We seek the strain along [010] under uniaxial stress at which Ta3Nb2C5 (C2/m) has a volume per atom of 11.018 Å³, within 0.006 Å³. The answer comes from PET-OMAD-S calculations in UPET 0.3.1. Only the settings -1, 0, +1 and +2 % are available for runs.

The first run, at 0 %, gives 10.981 Å³. A value that is too low calls for a change of setting. Since stretching a crystal usually gives it more volume, the change went toward +1 %. This gave 11.020 Å³. This is close enough to the target of 11.018 Å³. The search stops here. Interpolation between the runs puts an exact value of 11.018 Å³ near +0.95 %.